For Na3SbS4 (I-43m), the thickness of a film with (001) faces is sought at which a minimum direct gap of 3.17 eV is obtained, with a tolerance of 0.01 eV. All runs were carried out with HSE06@PBE in GPAW 26.7.0. The geometries were not relaxed in these calculations but had been optimized earlier with r2SCAN. The set of settings for which runs are possible is limited to 7.1, 10.7, 14.2 and 17.8 Å.

A first run at 17.8 Å gives 3.10 eV. A value that was too low was obtained at the extreme setting used first, so that only one side of the range was left to be searched. The calculation with 10.7 Å gave 3.17 eV. This result meets the target within the tolerance. The search was accordingly concluded, two runs having been made in all.